# Films with (110) faces: search for a set electron affinity

The aim was to find which of 10 films with (110) faces had an electron affinity of 0.8 eV, within 0.1 eV. The electron affinity was calculated with HSE06@PBE in GPAW, one candidate at a time. Before these calculations, all structures had been relaxed using PBEsol.

The band gap of each candidate was known from earlier calculations and is listed in the table below.

```
candidate       crystal structure                     film  band gap (eV)
MgTe(110)                       –  12 Å, Te at the surface           1.24
Si4SbN3O2(110)                  –   9 Å, Sb at the surface           1.20
LiI(110)                rock salt                    6.3 Å           4.10
PbS(110)                rock salt                   16.7 Å           1.36
GaAlAs2(110)               Pmn2_1                    3.6 Å           0.70
In2PN(110)                      –    8 Å, N at the surface           0.28
ZrSnS4(110)                  Imma                    5.1 Å           2.25
B3AsP2(110)                     –  10 Å, As at the surface           1.28
Rb4HCl3(110)               P4/mmm                   16.1 Å           3.85
GaSb(110)             zinc blende                    4.3 Å           1.52
```

Since earlier results for films with (110) faces had mostly paired a larger band gap with a smaller electron affinity, this relation was used to pick the next candidate.

1. The first candidate, MgTe(110), gave an electron affinity of 3.9 eV.
2. A result that high called for a larger band gap. The next candidate, Rb4HCl3(110), with a band gap of 3.85 eV, gave 0.8 eV.

With this result, the crystal that had been sought was found after two runs.